At which biaxial strain in the (001) plane does the mean nearest-neighbour distance of TiTaN2 (P4/mmm) reach 2.121 Å, within 0.001 Å? Calculations with AM05 in Quantum ESPRESSO answer this. Values are available at 0, +1, +2 and +3 %. Other settings have no entries.

The first run, at +2 %, gives 2.127 Å.

The result is above the target. A second run at +1 % shows the direction. It gives 2.133 Å.

By a straight line through the last two points, the target lies at about +3.0 %. Nearest setting: +3 %. Result: 2.122 Å.

The result is within the tolerance, so no further run is needed.